The task is to find which of 11 crystals that contain arsenic has a minimum optical phonon frequency of 82.98 cm⁻¹, give or take 3.00 cm⁻¹. Each candidate is calculated in turn with r2SCAN, using the unnamed plane-wave code. For each of the candidates, the bulk modulus is known from previous calculations:

| candidate | structure | bulk modulus (GPa) |
|---|---|---|
| GaIn2Sb2As | P3m1 | 50.1 |
| Mg3As2 | P-3m1 | 58.6 |
| Al3Ga3SbAs5 | P3m1 | 70.2 |
| Zn2SiGeAs4 | I-4 | 73.1 |
| In5AsP4 | I-4 | 66.1 |
| AlInBiAs | Pm | 50.2 |
| ZnSiAs2 | I-42d | 76.8 |
| Al4SbAs3 | P-43m | 69.5 |
| In6AsN5 | P31m | 118.8 |
| Al3As2P | I-4m2 | 80.6 |
| CdSnAs2 | I-42d | 55.1 |

In earlier results for crystals that contain arsenic, the bulk modulus and the minimum optical phonon frequency have mostly risen together, so that a higher bulk modulus meant a higher minimum optical phonon frequency. The search follows this trend.

Starting with Zn2SiGeAs4, we find a minimum optical phonon frequency of 77.94 cm⁻¹. To bring the value up toward the target, we take Al3As2P, with a higher bulk modulus of 80.6 GPa. Its result is 100.91 cm⁻¹. A linear estimate from the two latest results suggests a bulk modulus of roughly 74.7 GPa. Among those not yet tried, ZnSiAs2 is nearest, with 76.8 GPa. Its result is 81.22 cm⁻¹. This is close enough to the target of 82.98 cm⁻¹, so this crystal is the one the search was looking for, found after three runs.